We look for a minimum direct gap of 1.42 eV, within 0.05 eV, among 8 crystals of space group Imm2. One crystal is calculated at a time. The method is r2SCAN, and the program is the unnamed code. The table below lists the formation energy of each candidate. These values come from earlier calculations.

| candidate | formation energy (eV/atom) |
|---|---|
| Cd4HgSe5 | -0.659 |
| In5AsP3N | -0.229 |
| Cd4HgTe5 | -0.490 |
| Mg2Zn2CdO5 | -2.004 |
| Cd4HgS5 | -0.704 |
| AlGa2N3 | -0.968 |
| In2BAs3 | -0.109 |
| Cd3Te2Se | -0.624 |

Earlier results for crystals of space group Imm2 show a trend. Those with a higher formation energy mostly have a smaller minimum direct gap. This trend guides the choice of candidates. For Cd4HgSe5, the first candidate, the minimum direct gap is 0.64 eV. This is too low. So a crystal with a lower formation energy is next: Cd4HgS5, with -0.704 eV/atom. It gives 1.11 eV. The value is too low. The next crystal, AlGa2N3, has a lower formation energy of -0.968 eV/atom. The result is 2.96 eV. Result: none found. The formation energy sought lies between -0.968 eV/atom and -0.704 eV/atom, judging by the search rule and the data gathered. Every candidate inside that window has already been tried. The best result belongs to Cd4HgS5, at 1.11 eV.